# Finding the biaxial strain in the (0001) plane that gives WMo3Se3S5 (P3m1) a wanted mean nearest-neighbour distance

At which biaxial strain in the (0001) plane does the mean nearest-neighbour distance of WMo3Se3S5 (P3m1) reach 2.439 Å, within 0.001 Å? We answer this with PBE+D3(BJ) calculations in GPAW. The choice is limited to -1.6, -0.8, 0, +0.8 and +1.6 %, the only settings at which runs can be made.

Start with 0 %: the result is 2.434 Å. The value is too low. Since stretching a crystal usually moves its atoms apart, the next setting to try is +1.6 %, which gives 2.445 Å. A linear estimate from the last two runs points to about +0.73 %, so we run at +0.8 %, the closest setting, and get 2.439 Å. That is close enough to the target of 2.439 Å, and we are done after three runs.

The runs described above appear below in the same order as they were made.

| strain (%) | mean nearest-neighbour distance (Å) |
|---|---|
| 0 | 2.434 |
| 1.6 | 2.445 |
| 0.8 | 2.439 |